**Screening point defects in crystals that contain cobalt by substitution energy**

This search goes through 13 point defects in crystals that contain cobalt for a substitution energy of 0.609 eV, within 0.100 eV. PBEsol calculations in the unnamed code treat one candidate at a time. Below is the change in volume per atom for each candidate, as found in earlier calculations.

```
candidate  crystal structure                      defect  change in volume (%)
Ga4FeCo3              P4/mmm  Hg-doped, cell of 32 atoms                   3.4
MnCo2Ge              Heusler  Ga-doped, cell of 32 atoms                  −0.2
Zn3CoO4                   Pm  Mg-doped, cell of 32 atoms                   0.1
CoNi3Si4                  Pm  Al-doped, cell of 32 atoms                   0.4
AlCo               CsCl type  In-doped, cell of 32 atoms                   2.0
Fe2CoNi5                Pmmm  Cr-doped, cell of 32 atoms                   0.0
FeCoNi                  Imm2  Pt-doped, cell of 27 atoms                   2.0
MnAlCo2              Heusler  Fe-doped, cell of 32 atoms                   0.0
CoSn2                 I4/mcm  Bi-doped, cell of 24 atoms                   1.2
ScZr3Co8                 R3m  Lu-doped, cell of 48 atoms                   0.4
CoNiSi2               Pmc2_1  As-doped, cell of 32 atoms                   0.8
Li4Co3OF8                 Cm  Fe-doped, cell of 48 atoms                   0.4
Co2CuS4               spinel  Bi-doped, cell of 28 atoms                   6.3
```

Among point defects in crystals that contain cobalt, a larger change in volume per atom has mostly gone with a higher substitution energy in earlier results. The choice follows this trend.

1. First: Bi-doped Co2CuS4. Result: 1.878 eV.
2. Since the value is too high, Hg-doped Ga4FeCo3 is tried next for its smaller change in volume per atom of 3.4 %. It gives 2.217 eV.
3. The result of Hg-doped Ga4FeCo3 is further from the target, not closer. So more than the change in volume per atom is at work. The search goes on. Since the value is too high, Bi-doped CoSn2 is tried next for its smaller change in volume per atom of 1.2 %. It gives 0.745 eV.
4. A linear estimate from the last two results gives a change in volume per atom of about 1.0 %. The closest remaining candidate is As-doped CoNiSi2, with 0.8 %. It gives 0.621 eV.

A match. Search finished after four runs.